Search over share of As replaced by P for the lattice parameter a of GaAlAs2 (Cm)

At which share of As replaced by P does GaAlAs2 (Cm) have a lattice parameter a of 17.3369 Å? Tolerance 0.0300 Å. Runs use PBEsol in VASP. Settings are limited to 0, 16.7, 66.7, 83.3 and 100 %. Other values cannot be run.

Run 1, at 83.3 %, gives 16.9027 Å. Value too low so far. Direction unknown, so tried 16.7 %. Got 17.3381 Å. Close enough to 17.3369 Å. Search done after two runs.